The question is which pressure brings the minimum direct gap of SiO2 (P3_221) to 6.15 eV, within 0.01 eV. Calculations with PBE in the unnamed code answer it. The set of possible settings is limited to 0, 1.5, 3 and 6 GPa.

First setting: 0 GPa. Result: 5.98 eV. The first setting lay at the edge of the range. The resulting value was too low. The search could only continue in one direction. It continued with 1.5 GPa. The value there is 6.07 eV.

A straight line through the last two results points to roughly 2.8 GPa. The next run uses 3 GPa, the nearest setting. It yields 6.15 eV. This is close enough to 6.15 eV. The search is complete.